Searching crystals that contain titanium for a chosen shear modulus

Out of 9 crystals that contain titanium, one with a shear modulus of 72 GPa is sought, within 5 GPa. Each candidate is calculated in turn with PET-OMAD-S in UPET.

The volume per atom of each candidate is known from earlier calculations:

\begin{tabular}{lrr}
\hline
candidate & structure & volume per atom (Å³) \\
\hline
Cs4TiSe4 & P-43m & 39.19 \\
HfTi2TaSi4 & Pm & 15.13 \\
Ti3MoN4 & P-6m2 & 9.48 \\
ScTi6W & P-6m2 & 17.01 \\
TiPdSi2 & Pmn2\_1 & 14.07 \\
TiZnCuAgS4 & I-4 & 19.62 \\
Ti5Se2S2 & C2/m & 16.67 \\
TiAlMoC & P-6m2 & 13.17 \\
Ti2Al3C4 & P6\_3/mmc & 10.67 \\
\hline
\end{tabular}

For crystals that contain titanium, earlier results show that the shear modulus is mostly lower where the volume per atom is larger. This helps in choosing which candidate to try. The search starts with TiPdSi2, which gives 50 GPa. The result is below the target. A crystal with a smaller volume per atom is next, Ti2Al3C4 at 10.67 Å³, and it gives 141 GPa. Joining the last two results by a straight line suggests a volume per atom of about 13.25 Å³. TiAlMoC, at 13.17 Å³, is the nearest remaining candidate and gives 108 GPa. The search ends without a match. Based on the results so far and the rule that guided the search, the wanted crystal should have a volume per atom between 13.17 Å³ and 14.07 Å³. None of the untried candidates falls in that range. The closest result was that of TiPdSi2, at 50 GPa.